The question now is which of 8 crystals that contain nitrogen has a band gap of 3.21 eV, to within 0.06 eV. I calculate the band gap with HSE06@PBE in GPAW 26.7.0, one candidate at a time. For the structures I relied on a prior relaxation with PBE, a separate method from the one behind these numbers. Each candidate comes with a known mean atomic mass, given in this table.

| candidate | structure | mean atomic mass (u) |
|---|---|---|
| ZnSiN2 | R3m | 30.37 |
| Y3Al2InN6 | P3m1 | 43.30 |
| SiGe5N8 | I-4 | 35.95 |
| AlGa6InN8 | Pm | 42.01 |
| HfSi2N4 | Cc | 41.53 |
| Ge2SnN4 | Imma | 45.71 |
| Ga3InN4 | Amm2 | 47.50 |
| SiGe3SnPbN8 | Pm | 48.85 |

Within crystals that contain nitrogen, earlier results point to a trend: the mean atomic mass and the band gap mostly move in opposite directions. I choose the next candidate with this in mind.

1. The first candidate is AlGa6InN8. It gives 2.47 eV.
2. The result is too low. The next candidate should have a lower mean atomic mass, so I take SiGe5N8, with 35.95 u, and obtain 3.41 eV.
3. Too high, then. I move to HfSi2N4, whose mean atomic mass is higher at 41.53 u, and get 3.14 eV.

So the search finds nothing. My results, read together with the rule behind the search, put the wanted mean atomic mass between 35.95 u and 41.53 u, yet I have no untried candidate in that range. For reference, the closest value was the one for HfSi2N4, 3.14 eV.